This section determines, by r2SCAN calculations in the unnamed plane-wave code, the biaxial strain in the (11-20) plane for which the density of states near the Fermi level of V5CN4 (R-3m) is 0.708 states/eV per atom, within 0.004 states/eV per atom. Results may be obtained at -2, -1, 0, +1 and +2 %, but not at intermediate or other settings.

The search begins at 0 %, where the result is 0.725 states/eV per atom. With the value too high and the trend unknown, the next run is placed at +2 %, giving 0.760 states/eV per atom.

Drawing a straight line through the two latest results gives about −1.0 % for the target. The run is made at −1 %, the nearest available setting, and yields 0.710 states/eV per atom. As this is within the tolerance of the target value, no further runs were made. The search required three runs.